For Ba2SrO3 (P-3m1), we seek the pressure that yields a density of 5.78 g/cm³ to within 0.01 g/cm³, by means of SevenNet-l3i5 calculations in SevenNet 0.13.0. The search is restricted to the discrete settings 0, 1, 2, 3 and 4 GPa.

A first run is performed at 1 GPa and gives 5.60 g/cm³. The present value is too low. Because pressure raises the density, the appropriate next setting is 3 GPa, and this yields 5.74 g/cm³. A linear estimate from the two latest runs gives approximately 3.6 GPa. Running at the nearest available setting, 4 GPa, yields 5.80 g/cm³. The search terminates without success. The settings 3 GPa and 4 GPa, which are neighbours in the available range, bracket 5.78 g/cm³ without either meeting the tolerance. Of these, 4 GPa comes closest, with 5.80 g/cm³, and linear interpolation suggests approximately 3.7 GPa.